### Selection of a crystal with a target band gap from crystals of space group R3

The question addressed here is which of 10 crystals of space group R3 has a band gap of 1.701 eV, within 0.100 eV. The band gap is calculated with PBEsol in the unnamed plane-wave code, one candidate at a time. For each candidate, the volume per atom has been obtained in earlier calculations. These values are as follows.

```
candidate,volume per atom (Å³)
In6BSb7,31.526
GaIn6As7,27.338
CdSbO3,13.495
GaIn6Sb7,33.694
Li2TaNbO6,10.507
AlIn6Sb7,33.803
CdBiO3,14.348
Na2TaNbO6,11.882
GaIn6P7,24.551
TaNbH2O6,8.913
```

Within crystals of space group R3, earlier results show a smaller band gap mostly accompanying a larger volume per atom, which guides the selection.

The search begins with CdSbO3, which gives 1.257 eV.

With the value too low, Li2TaNbO6 is chosen next for its smaller volume per atom of 10.507 Å³. Its result is 3.535 eV.

A straight line through the last two results puts the target at a volume per atom of about 12.913 Å³. Na2TaNbO6 comes nearest among those left, at 11.882 Å³. It gives 2.692 eV.

The search ends here without a match. Taken together with the guiding rule, the results so far place the volume per atom of the wanted crystal between 11.882 Å³ and 13.495 Å³, yet none of the untried candidates falls in this interval. The closest result, obtained after three runs, was that of CdSbO3, at 1.257 eV.